# Worked exercise: finding the share of Zr replaced by Pt that gives ZrSe2 (CdI2 type) a chosen mean nearest-neighbour distance

The mean nearest-neighbour distance of ZrSe2 (CdI2 type) depends on the share of Zr replaced by Pt. We look for the share of Zr replaced by Pt at which it equals 2.682 Å, within 0.008 Å. All runs use PBE+D3(BJ) in the unnamed code. Runs are possible only at the settings 0, 25, 50, 75 and 100 %.

At 50 %, the calculation gives 2.582 Å. That is too low. A single point does not show the trend. A run at 100 % gives 2.526 Å. The last step went the wrong way. We therefore try 0 %, on the other side. This gives 2.685 Å. This is within the tolerance. The search ends here.